At which strain along [100] under uniaxial stress does the mean nearest-neighbour distance of Al5CoW2 (P4/mmm) reach 2.6474 Å, within 0.0004 Å? Calculations with PBEsol in VASP answer this. Each candidate setting must come from this list: 0, +0.5, +1 and +1.5 %.

A first calculation at 0 % yields 2.6418 Å.

The value so far is too low. Since stretching a crystal usually moves its atoms apart, the next run moves to +0.5 %, which gives 2.6446 Å.

A linear estimate places the target around +1.00 %. We take the nearest setting, +1 %, and obtain 2.6474 Å.

That meets the target of 2.6474 Å within the tolerance, so no further runs are needed.